# Which of the crystals of space group P4/mmm that contain cadmium has the wanted elastic constant C33?

Here it is shown how one of 13 crystals of space group P4/mmm that contain cadmium can be found with an elastic constant C33 within 5.00 GPa of 116.58 GPa. Each calculation is made with PBEsol in VASP 6.6.1 and covers a single candidate.

The formation energy of each candidate is known from earlier calculations and is listed in the following table.

| candidate | formation energy (eV/atom) |
|---|---|
| Cd3SnTe4 | -0.27 |
| MgCdO2 | -1.81 |
| ZnCd2Pt | -0.12 |
| CdSnS2 | -0.48 |
| CdHgTeS | -0.17 |
| MnCd2 | 0.34 |
| Cd3BN3 | 0.15 |
| CdPtS2 | -0.20 |
| Cd3SnS4 | -0.51 |
| ZnCdCu2O4 | -0.75 |
| Cd3SnSe4 | -0.46 |
| NaCdO2 | -0.93 |
| CdCu | 0.05 |

Earlier results for crystals of space group P4/mmm that contain cadmium show that those with a higher formation energy mostly have a lower elastic constant C33. This is used to guide the choice of the next candidate.

A value of 145.60 GPa is obtained for Cd3SnS4, the first candidate. A higher formation energy should bring the value down, so CdPtS2 is chosen, with -0.20 eV/atom. Its result is 238.09 GPa. With CdPtS2, the search has moved away from the target, contrary to the rule of thumb. Formation energy is thus only a rough guide, and further candidates are tried. A higher formation energy should bring the value down, so MnCd2 is chosen, with 0.34 eV/atom. Its result is 115.96 GPa. This result lies within the tolerance, and the search among the crystals is stopped here after three runs.